Crystals that contain magnesium: selection of a crystal with a given density

For 13 crystals that contain magnesium, the task is to find one whose density equals 4.162 g/cm³ within 0.100 g/cm³, by calculating the density of single candidates in UPET with PET-OMat-S.

The table below lists the candidates together with their mean atomic mass, which is available beforehand.

```
candidate	mean atomic mass (u)
MgB6 (Pm-3m)	12.74
CaMgH4 (I4_1md)	11.40
SrMgCl4 (P4/mmm)	42.29
Mg2AsI (R3m)	62.61
Mg4BeCdTe6 (Cm)	82.02
Mg2PbSe2S (P-3m1)	74.30
Mg2Pd (P6_222)	51.68
Mg2SnO4 (spinel)	33.05
Mg5Cd2O7 (C2/m)	32.74
MgZn2S3 (Cc)	41.87
MgCd3Te4 (Cmmm)	108.99
MgZnO2 (Cm)	30.42
CaYMg4 (P-6m2)	37.70
```

The choice of candidates is guided by earlier results for crystals that contain magnesium, in which a higher mean atomic mass mostly goes with a higher density. Starting with Mg5Cd2O7, a value of 4.971 g/cm³ was obtained. As the last result is too high, MgB6, with a lower mean atomic mass (12.74 u), was calculated next and gave 2.135 g/cm³. Joining the last two results by a straight line, the target corresponds to a mean atomic mass of approximately 27.03 u. The calculation for MgZnO2, the nearest remaining candidate at 30.42 u, gave 4.104 g/cm³. This is within the tolerance of the target, so this crystal is the one sought, and the search was ended after three runs.